# Bulk modulus of SiC (zinc blende) as a function of strain along [001] under uniaxial stress

The aim is to establish the strain along [001] under uniaxial stress for which the bulk modulus of SiC (zinc blende) lies within 0.80 GPa of 220.45 GPa. To this end, runs at several settings were made with PBEsol in Quantum ESPRESSO. Only the settings -1, 0, +1 and +2 % are accessible to calculation.

A first calculation at +1 % yields 217.83 GPa. The value falls short of the target. One run alone does not indicate the direction of change, so a further run follows at 0 %, giving 222.00 GPa. Between the adjacent settings 0 % and +1 % the result passes the target of 220.45 GPa, yet neither falls within the tolerance. Interpolating linearly gives about +0.4 % as the point where the target would be reached. Of the two, 0 % comes closest, at 222.00 GPa.